The share of Al replaced by Ga giving AlN (rock salt) a band gap of 2.10 eV (within 0.20 eV) is sought. Each run uses G0W0@PBEsol in VASP. Relaxation was done separately, with PBEsol. Runs are available only at 0, 25, 50, 75 and 100 %.

At 25 %: 3.39 eV. Too high. One run does not show the direction, so a second run at 75 %: 2.04 eV. This is within the tolerance around the target of 2.10 eV, so the search ends here after two runs. Interpolation between the bracketing runs gives about 72.8 % for 2.10 eV.